PBEsol calculations in VASP locate the pressure that gives Ti (hcp) a lattice parameter c of 4.5443 Å, within 0.0030 Å. We can run calculations only at 0, 1.5, 3 and 4.5 GPa.

At 0 GPa, the first run yields 4.5777 Å. The current result is too high, and pressure usually shortens the lattice parameters. The search therefore tries 1.5 GPa next and obtains 4.5598 Å.

A straight line through the last two runs reaches the target at about 2.8 GPa. The nearest available setting is 3 GPa, which gives 4.5430 Å. This is close enough to 4.5443 Å to meet the tolerance, so no further runs follow.

The table below lists every run described above, in the order we made them.

```
pressure (GPa)   c (Å)
0               4.5777
1.5             4.5598
3               4.5430
```